We ask at which biaxial strain in the (0001) plane the mean nearest-neighbour distance of K6ZnSe4 (P6_3mc) reaches 2.942 Å, within 0.001 Å, and answer with r2SCAN calculations in VASP. Runs are available at -1.5, -0.75, 0, +0.75 and +1.5 % and at no other setting.

The search begins at -1.5 %, which gives 2.928 Å. With the value too low, the study turns to the side that the physics favours, because stretching a crystal usually moves its atoms apart. It runs -0.75 % and obtains 2.935 Å.

The last two runs define a straight line that hits the target at about 0.00 %. We calculate at the nearest available setting, 0 %, which gives 2.942 Å. The result lies within the tolerance, which ends the search after three runs.

The table that follows summarizes the runs above, ordered as we make them.

```json
[
  {"strain (%)": -1.5, "mean nearest-neighbour distance (Å)": 2.928},
  {"strain (%)": -0.75, "mean nearest-neighbour distance (Å)": 2.935},
  {"strain (%)": 0, "mean nearest-neighbour distance (Å)": 2.942}
]
```